At which pressure does the lattice parameter c of VMoSe2S2 (P-6m2) reach 11.92 Å, within 0.03 Å? This was determined with LDA calculations in CP2K. Runs are restricted to 0, 1.5, 3 and 4.5 GPa.

At 0 GPa, the initial value is 12.22 Å.

Given that pressure usually shortens the lattice parameters, and that the value so far is too high, the next setting is 1.5 GPa. It gives 11.98 Å.

A further step in the same direction, to 3 GPa, gives 11.82 Å.

The settings 1.5 GPa and 3 GPa are neighbours among those available, and the target of 11.92 Å lies between their results. Neither result is within the tolerance, however. The closer of the two is 1.5 GPa, with 11.98 Å, and a straight line between the two results reaches 11.92 Å at about 2.1 GPa.